The question here is which of 8 films with (001) faces that contain oxygen has an ionisation energy of 2.78 eV, to within 0.10 eV. We calculate the ionisation energy for one candidate at a time with PBE+D3 in CP2K 2026.2.

From previous calculations, the mean nearest-neighbour distance of each candidate is as follows.

```
candidate    crystal structure                    film  mean nearest-neighbour distance (Å)
MgZnO2(001)                  –  8 Å, Zn at the surface                               2.0810
SnO2(001)               rutile                   8.0 Å                               2.0352
MgO(001)                     –  8 Å, Mg at the surface                               2.0810
SrCO3(001)                Pnma                  12.7 Å                               1.5561
MgCdO2(001)                  –  8 Å, Cd at the surface                               2.0936
TeO2(001)             P4_32_12                   5.6 Å                               1.9602
GeO2(001)             P4_12_12                   7.2 Å                               1.7280
AlNO4(001)                P2_1                   7.9 Å                               1.4011
```

Earlier results for films with (001) faces that contain oxygen show that those with a larger mean nearest-neighbour distance mostly have a lower ionisation energy, which guides the choice. The first candidate is AlNO4(001), and its ionisation energy comes out as 8.28 eV. The result is too high. Choosing a larger mean nearest-neighbour distance, we take MgCdO2(001), whose mean nearest-neighbour distance is 2.0936 Å, and get 2.77 eV. The result meets the target of 2.78 eV, so this is the crystal we wanted.